Adjusting thickness of a film with (010) faces in Zn2CdHgS4 (Cm) until the band gap matches the target

I am searching for the thickness of a film with (010) faces that brings the band gap of Zn2CdHgS4 (Cm) to 2.241 eV, within 0.040 eV. Each run is an r2SCAN calculation in VASP 6.6.1. Geometries: relaxed earlier with PBEsol, then kept fixed for these calculations. For this, I am restricted to runs at 3.9, 5.9, 7.9 and 9.9 Å.

Run 1 at 9.9 Å: 2.030 eV. My starting point was already at the end of the range, and the result there was too low. That leaves only one direction to go, so the next run was 5.9 Å, which gave 2.410 eV. I picked 7.9 Å, between 5.9 Å and 9.9 Å, because the target lies between their results. It gives 2.217 eV. That matches 2.241 eV within tolerance. Done.